For ZnSn2O3 (Cmm2), we look for the pressure that brings the lattice parameter b to 16.08 Å, allowing a tolerance of 0.03 Å. Each run is a calculation with PBE+D3(BJ) in GPAW 26.7.0. We should keep in mind that runs can only be made at the following settings: 0, 3, 6 and 9 GPa.

Starting at 9 GPa, we find 15.79 Å. The value so far is too low. Since pressure usually shortens the lattice parameters, the next setting should lie on the side this indicates, and so we take 6 GPa, which gives 15.94 Å.

Treating the last two runs as lying on a straight line, the target falls at about 3.2 GPa. At 3 GPa, the nearest available setting, we find 16.10 Å. With this the target of 16.08 Å is reached within the tolerance, and the search ends after three runs.